Lattice parameter a of WMoO6 (P4/mmm) as a function of pressure

The search determines the pressure at which the lattice parameter a of WMoO6 (P4/mmm) reaches 3.788 Å to within 0.003 Å, using PET-MAD-S 1.6 calculations in UPET. Results are available solely for 0, 2.5, 5 and 7.5 GPa.

The first run, at 0 GPa, gives 3.793 Å.

It is known that pressure usually shortens the lattice parameters. As the value obtained so far is too high, 2.5 GPa is chosen next and yields 3.779 Å. The target of 3.788 Å falls between the results of the neighbouring settings 0 GPa and 2.5 GPa, and the search ends without a setting that meets it. Linear interpolation suggests about 0.9 GPa. Of the two, 0 GPa is closer, with 3.793 Å.